## Finding the strain along [100] under uniaxial stress that gives Nb3N5 (Cmcm) a target band gap

For Nb3N5 (Cmcm), the strain along [100] under uniaxial stress is changed until the band gap comes to 0.58 eV, within 0.01 eV. Method: vdW-DF-C09. Program: SIESTA. Geometries were not relaxed here. They were taken from a relaxation with PBE. Runs are available only at 0, +1.2, +2.4 and +3.6 %.

Run 1 at 0 % gives 0.67 eV. First run: extreme setting, value too high. Remaining settings lie on one side. Run at +1.2 % gives 0.63 eV.

By a straight line through the last two results, the target lies near +2.7 %. So the next run is at +2.4 %. It gives 0.58 eV. This is within the tolerance. The search ends.